# Finding the biaxial strain in the (0001) plane that gives Na2CO3 (P6_3/mmc) a wanted mean nearest-neighbour distance

The aim is to find the biaxial strain in the (0001) plane at which Na2CO3 (P6_3/mmc) has a mean nearest-neighbour distance of 1.7079 Å, to within 0.0020 Å. Runs are made with PET-OMAD-S in UPET 0.3.1. The available settings are 0, +1.5, +3 and +4.5 %. Runs at other values are not possible.

The first run, at 0 %, gives 1.6864 Å. Current value: too low. Because stretching a crystal usually moves its atoms apart, the search moves toward +1.5 %. Result: 1.6971 Å. A linear estimate through the two latest runs points to about +3.0 %. Taking the nearest setting, +3 %, we obtain 1.7081 Å. This is within the tolerance, so the search stops here.